The aim was to find the pressure that brings the lattice parameter c of Ga5As3N2 (Imm2) to 4.8104 Å, within a tolerance of 0.0100 Å, on the basis of PBEsol calculations carried out in VASP 6.6.1. Runs can be carried out only at 0, 3, 6 and 12 GPa, with no intermediate settings.

A first calculation at 0 GPa gives a value of 5.0545 Å. So far the value is too high. It is known that pressure usually shortens the lattice parameters, and the search therefore continues with 6 GPa, for which we obtain 4.9257 Å. A straight line through the last two runs reaches the target at about 11.4 GPa. The nearest available setting is 12 GPa, which gives 4.8098 Å. This agrees with the target of 4.8104 Å within the tolerance, and the search therefore ends here.